The biaxial strain in the (100) plane at which Ge5Sn (Imm2) reaches a target volume per atom

For Ge5Sn (Imm2), we search for the biaxial strain in the (100) plane at which the volume per atom equals 26.4 Å³ within 0.1 Å³. All runs use rev-vdW-DF2 in CP2K. Only 0, +0.8, +1.6 and +2.4 % are available as settings for the runs.

At 0 %, the first calculation yields 26.1 Å³. We know that stretching a crystal usually gives it more volume. With the current value too low, this points to +1.6 %, which yields 26.8 Å³. The linear estimate from the last two runs points to about +0.69 %. We run at +0.8 %, the closest available setting, and obtain 26.4 Å³. The result meets the target 26.4 Å³ within the tolerance, and we stop here after three runs.